Using VASP with PBE+D3(BJ), we locate the shear strain between [11-20] and [1-100] at which MoS2 (P6_3/mmc) reaches a mean nearest-neighbour distance of 2.383 Å to within 0.001 Å. The available settings are limited to 0, +1.8, +3.6 and +5.4 %.

A first run at 0 % gives a value of 2.399 Å. Since the first run starts from the edge of the range and gives too high a value, the search can only move one way. The run with +1.8 % follows and gives 2.392 Å. A straight line through the last two runs reaches the target at about +4.1 %. The nearest available setting is +3.6 %, which gives 2.385 Å. Since the previous step falls short, we proceed in the same direction to +5.4 %, which yields 2.379 Å. Between +3.6 % and +5.4 %, two adjacent settings, the result passes the target of 2.383 Å, but neither run lands within the tolerance. We report +3.6 % as the closest, with 2.385 Å. Linear interpolation places the target at about +4.2 %.